This section searches 10 crystals of space group C2/m for one with a formation energy of -0.461 eV/atom, to within 0.050 eV/atom. Candidates are calculated one at a time with PBE+D3(BJ) in CP2K. Earlier calculations give the mean nearest-neighbour distance for each candidate, as shown in the following table.

| candidate | mean nearest-neighbour distance (Å) |
|---|---|
| BiSb3Te6 | 3.0482 |
| InSbSe3 | 2.7760 |
| Mg3SbAs | 2.7206 |
| LiBiI4 | 3.0012 |
| BiSbS3 | 2.6004 |
| LiBiCl4 | 2.6285 |
| Bi4SbBrO4 | 2.5258 |
| LiBiBr4 | 2.7802 |
| Sb2Te3 | 2.9031 |
| MgZnH4O4 | 1.2015 |

Earlier results suggest a useful rule for crystals of space group C2/m: where the mean nearest-neighbour distance is larger, the formation energy is mostly higher as well. The search followed this rule in choosing candidates.

1. As a starting point, LiBiCl4 is calculated, giving a formation energy of -1.366 eV/atom.
2. Since the result lies below the target, the next candidate should have a larger mean nearest-neighbour distance. This is BiSb3Te6, with 3.0482 Å, and its calculation gives -0.165 eV/atom.
3. By a linear estimate from the last two runs, the target lies at a mean nearest-neighbour distance of about 2.9448 Å. The calculation for the nearest remaining candidate, Sb2Te3 with 2.9031 Å, gives -0.077 eV/atom.
4. The result for Sb2Te3 moved away from the target, contrary to the rule of thumb, which shows that the mean nearest-neighbour distance is not the only factor. The search nevertheless continues. Since the result lies above the target, the next candidate should have a smaller mean nearest-neighbour distance. This is Mg3SbAs, with 2.7206 Å, and its calculation gives -0.442 eV/atom.

This crystal is therefore the one that was sought, found after four runs.